Task for Hf2Au (I4/mmm): tune the biaxial strain in the (001) plane until the density hits 15.710 g/cm³, within 0.020 g/cm³. All runs use PBEsol in VASP. We can run the calculations only at -1.5, -0.75, 0, +0.75 and +1.5 %.

First run at +1.5 %: 15.391 g/cm³.

So far the value is too low, and stretching a crystal usually lowers its density. This points to 0 % as the next setting. It gives 15.539 g/cm³.

A straight line through the last two runs reaches the target at about -1.73 %. The nearest available setting is -1.5 %, and it gives 15.704 g/cm³.

That is within the tolerance. The search takes three runs in total.